**Density of GaP (zinc blende) as a function of share of P replaced by Sb**

The aim was to find the share of P replaced by Sb at which the density of GaP (zinc blende) reached 4.639 g/cm³, within 0.070 g/cm³. This was answered with PET-MAD-S 1.6 calculations in UPET. Only the settings 0, 25, 50, 75 and 100 % were available for the runs.

The first run, at 100 %, gave 5.498 g/cm³. After the first run at an extreme setting gave a value that was too high, the search was limited to settings on one side. The result for 75 % was 5.280 g/cm³. A linear estimate from the last two runs put the target at about 1 %. The run was made at 0 %, the nearest available, and gave 4.135 g/cm³. A straight line through the last two runs reached the target at about 33 %. The nearest setting available, 25 %, gave 4.608 g/cm³. This was within the tolerance, and the search ended after four runs.